Which pressure gives ZrRuSi (P-62m) a lattice parameter a of 6.538 Å, to within 0.005 Å? Runs with PBEsol in GPAW 26.7.0 settle the question. Only the settings 0, 3, 6 and 12 GPa are available for runs.

The first run, at 0 GPa, gives 6.644 Å.

The current value is too high. From physics we know that pressure usually shortens the lattice parameters, so 3 GPa is the sensible next choice. It yields 6.616 Å.

A straight line through the two latest points meets the target at roughly 11.4 GPa. At 12 GPa, the nearest setting, the result is 6.540 Å.

This lies within the tolerance, so the search stops.